Which pressure brings the minimum direct gap of B2PN (Pmm2) to 1.12 eV, give or take 0.01 eV? The answer comes from PBE+D3(BJ) calculations in VASP 6.6.1. The data set covers 0, 0.5, 1 and 1.5 GPa and no intermediate settings.

At 1 GPa, the starting run gives 1.00 eV.

The value is below the target. With only one run, the direction is not yet known, so 0 GPa is tried next and gives 1.12 eV.

This is within the tolerance, so the search ends here.